**Search over pressure for a wanted density in MoP (WC type)**

Goal: the pressure at which MoP (WC type) has a density of 7.73 g/cm³, within 0.01 g/cm³. Calculations with LDA in Quantum ESPRESSO. Settings other than 0, 2.5, 5 and 10 GPa cannot be run.

The first setting, 0 GPa, gives 7.58 g/cm³. The result so far is too low, and pressure raises the density. 2.5 GPa is therefore next and gives 7.66 g/cm³. By a linear estimate the target lies at about 4.7 GPa. Next run at 5 GPa, the nearest setting: 7.73 g/cm³. That meets the target of 7.73 g/cm³ within tolerance after three runs. Search complete.